Which of 11 crystals that contain lanthanum has an effective hole mass of 0.701 mₑ, within 0.050 mₑ? We calculate the effective hole mass one candidate at a time with LAK in VASP. The geometries were taken from an earlier relaxation with r2SCAN.

The table below lists the band gap for each candidate, taken from earlier calculations.

| candidate | structure | band gap (eV) |
|---|---|---|
| KLaZr2O6 | I-42m | 4.36 |
| LaYAl2O6 | R3 | 4.76 |
| La2LuAl3O9 | Cmmm | 3.99 |
| LaLuY2O6 | Pm | 4.53 |
| LaYSc2O6 | P-3m1 | 3.77 |
| LaTaSn2O6 | R-3 | 2.98 |
| LaAl2BiO6 | P4/nbm | 3.61 |
| La2TaNbO8 | P2 | 4.07 |
| LaNbSn2O6 | R-3 | 2.47 |
| LaTaPb2O6 | C2/m | 2.48 |
| La3AlO6 | Amm2 | 3.60 |

The choice is guided by earlier results for crystals that contain lanthanum, where a larger band gap mostly went along with a larger effective hole mass.

The calculation for LaYSc2O6, our first candidate, gives an effective hole mass of 1.689 mₑ. The value is above the target. A smaller band gap is therefore sought, and LaTaSn2O6 (2.98 eV) is calculated next, giving 0.716 mₑ. The result is close enough to 0.701 mₑ, so we have found the crystal we were after.